### Locating a chosen density among crystals of four elements

We screen 10 crystals of four elements for a density of 5.592 g/cm³, with a tolerance of 0.200 g/cm³. Each calculation uses MACE-MPA-0 in MACE and treats a single candidate. For guidance, the known mean atomic mass of each candidate appears below.

\begin{tabular}{lrr}
\hline
candidate & structure & mean atomic mass (u) \\
\hline
Al2B2SbP3 & Fmm2 & 36.3 \\
CaHfPd4P4 & C2/m & 76.8 \\
ZrTiPb2O6 & Pmm2 & 64.9 \\
GaPN2O & Cm & 28.9 \\
Ba4Ti5PbO15 & P4/mmm & 49.4 \\
AlInHgO4 & R3m & 58.1 \\
VIrRuGe & P4mm & 104.2 \\
NiRu2SiGe2 & P3m1 & 72.4 \\
Mg2CdHgTe4 & Cm & 109.0 \\
ScGaIn2O6 & Cm & 44.0 \\
\hline
\end{tabular}

The choice of candidates follows a trend in earlier results for crystals of four elements. There, a higher mean atomic mass mostly comes with a higher density.

The first candidate is AlInHgO4. Its density comes out as 7.446 g/cm³.

The value lies above the target, so we move to a lower mean atomic mass. Al2B2SbP3 has 36.3 u and gives 3.442 g/cm³.

The last two results define a straight line. It meets the target at a mean atomic mass of roughly 48.0 u. We take Ba4Ti5PbO15 (49.4 u), the nearest candidate left, and obtain 6.314 g/cm³.

Fitting a straight line to the last two results gives a mean atomic mass of about 46.1 u. Of the candidates left, ScGaIn2O6 lies closest with 44.0 u. The calculation returns 5.452 g/cm³.

The search is complete after four runs, as this crystal meets the target within the tolerance.